## Which strain along [010] under uniaxial stress gives the target uniaxial stress in NbW3Se4S4 (Pm)

Aim: find the strain along [010] under uniaxial stress at which NbW3Se4S4 (Pm) has a uniaxial stress of 2.8 GPa, within 0.3 GPa. Method: r2SCAN+D3(BJ), run in VASP 6.6.1. No setting other than -1.5, -0.75, +0.75 and +1.5 % can be run.

The first run, at +0.75 %, gives 1.4 GPa.

The value so far is too low. Since more stretching needs more tensile stress, the next setting is +1.5 %, on the side this points to. It gives 2.8 GPa. This lies close enough to the target of 2.8 GPa, and the search stops after two runs.